**The shear strain between [0001] and [1-100] at which GePb2Se3 (P-3m1) reaches the wanted mean nearest-neighbour distance**

The question was at which shear strain between [0001] and [1-100] the mean nearest-neighbour distance of GePb2Se3 (P-3m1) reaches 2.914 Å, to within 0.001 Å. I've tried to answer it with PBEsol calculations in VASP. The set-up only allows runs at 0, +1.2, +2.4 and +3.6 %, so I can't check any intermediate values.

I started at 0 %, which gave 2.929 Å. The first run used a setting at one end of the range, and its result was too high. That leaves only the settings on one side, so I tried +2.4 % next, which gave 2.913 Å. That falls within the tolerance, so no further runs were needed. Exactly 2.914 Å would, by interpolation between the runs, correspond to about +2.25 %.